### Searching crystals of space group R3m for a given minimum optical phonon frequency

This search looks for a crystal with a minimum optical phonon frequency of 135 cm⁻¹, within 4 cm⁻¹, among 14 crystals of space group R3m. The minimum optical phonon frequency is calculated with PET-OMat-S in UPET, one candidate at a time. The table below gives the known bulk modulus of each candidate. The values are taken from earlier calculations.

```
candidate    bulk modulus (GPa)
Al4Ga3As2N5               61.18
TiSi4C5                  192.37
YSc2Al2N5                198.12
TaSiC2                   192.76
Ga7As5P2                  63.50
ZnSiSb2                   44.66
Li4NiHg2Sn                47.86
GaIn3Sb2As2               42.68
LiIn3Pt2                  74.67
Ga3In4As7                 51.37
HfTi4CN4                 252.60
TiVWC2                   238.98
Ga3In4Sb7                 37.67
Hf2Nb2N3                 222.23
```

Earlier results for crystals of space group R3m show that those with a higher bulk modulus mostly have a higher minimum optical phonon frequency. This guides the choice of candidates. The search begins with Ga7As5P2, which gives a minimum optical phonon frequency of 35 cm⁻¹. The value falls short of the target. A crystal with a higher bulk modulus is chosen next: TiVWC2, at 238.98 GPa. It gives 132 cm⁻¹. Its result matches the target of 135 cm⁻¹ within the tolerance. This crystal is the one sought.